Runs with PBEsol in the unnamed plane-wave code are used to find a crystal with a volume per atom of 13.776 Å³, within 0.300 Å³. There are 13 crystals of space group P4mm to choose from, and they are calculated one at a time. The candidates and their known mean atomic mass are listed below.

```
candidate      mean atomic mass (u)
Pt2SiGe                         123
TiAlRhRu                         70
TiAlIrRu                         92
NiSbO3                           46
CaSnO2                           48
AlCoCu2                          53
ZrFeBC                           42
Co3Au3Sb2                       126
ZrTi2Pb3O9                       64
Fe5Ni2Pd2Pt                      80
Cs2Ca2AsP                        75
AlGaNi2Cu2Ru2                    68
Ba2TiSnO6                        54
```

Among crystals of space group P4mm, a higher mean atomic mass mostly goes with a larger volume per atom. The search uses this to pick candidates. The first run is for ZrFeBC. It gives 10.560 Å³. Too low a value calls for a higher mean atomic mass. The next candidate is Ba2TiSnO6, at 54 u. The result is 13.376 Å³. This result is too low. A crystal with a higher mean atomic mass is therefore next. This is ZrTi2Pb3O9, with a mean atomic mass of 64 u. It gives 13.139 Å³. Contrary to the rule of thumb, ZrTi2Pb3O9 moved the result away from the target. Other factors besides the mean atomic mass play a part. The search goes on from here. Since the last result is too low, TiAlRhRu is chosen next for its higher mean atomic mass of 70 u. The calculation gives 13.733 Å³. The tolerance is met. The search ends after four runs.